This search uses PBEsol in the unnamed plane-wave code to find the strain along [001] under uniaxial stress at which Ba2SrTi3O9 (Pm) reaches a uniaxial stress of -0.7 GPa within 0.3 GPa. Keep in mind that the search is limited to the settings -2.4, -1.2, +1.2 and +2.4 %, because runs can only be carried out at these.

At +1.2 %, the starting point, the calculation yields 0.9 GPa. The result so far is too high. Since more stretching needs more tensile stress, the next setting should lie on the side that corrects this, so we ran -1.2 %, which gave -0.9 GPa. This meets the target within the tolerance, and the search stops here. All together, two runs were made. For exactly -0.7 GPa, interpolation between the runs points to roughly -0.93 %.